In this exercise, the share of Zr replaced by Ti is varied until the volume per atom of ZrH2 (I4/mmm) lies within 0.10 Å³ of 8.46 Å³. The volume per atom is calculated with PET-OMAD-S in UPET 0.3.1. For this exercise, the available settings are limited to 0, 25, 50 and 100 %.

The search begins at 50 %, which gives 8.00 Å³. The value is too low. One run alone does not tell the direction, so we try 100 % next and get 6.95 Å³. Taking a straight line through the last two points, the target falls at about 28 %. Running at the nearest setting, 25 %, gives 8.48 Å³. With this, the result is within the tolerance and we stop after three runs.